**Selecting from crystals of space group R3m by volume per atom**

This entry identifies which of 15 crystals of space group R3m has a volume per atom of 25.74 Å³, within 0.70 Å³. It calculates the volume per atom for one candidate at a time with PET-MAD-S 1.6+D3(BJ) in UPET 0.3.1. Below, the table shows the mean atomic mass of each candidate, available beforehand.

| candidate | mean atomic mass (u) |
|---|---|
| MgZnSe2 | 62 |
| MgZnO2 | 30 |
| MgHgTeSe | 108 |
| GaSbTeSe2 | 95 |
| Ga5SbAs2P2 | 68 |
| Al3GaAsP3 | 40 |
| AlGa3In3As7 | 79 |
| TaVWMoO11 | 46 |
| ScSbTe2Se | 100 |
| Al3In2N5 | 38 |
| WS2 | 83 |
| CdHgTeS | 118 |
| CsLaNF | 76 |
| ScInN2 | 47 |
| ZnCd3TeS3 | 78 |

The search relies on a trend from earlier results for crystals of space group R3m: where the mean atomic mass is higher, the volume per atom is mostly larger as well.

AlGa3In3As7 comes first and gives 24.84 Å³. Too low. A candidate with a higher mean atomic mass follows, namely GaSbTeSe2 at 95 u, and yields 26.08 Å³. This crystal meets the target of 25.74 Å³, so no further candidate follows.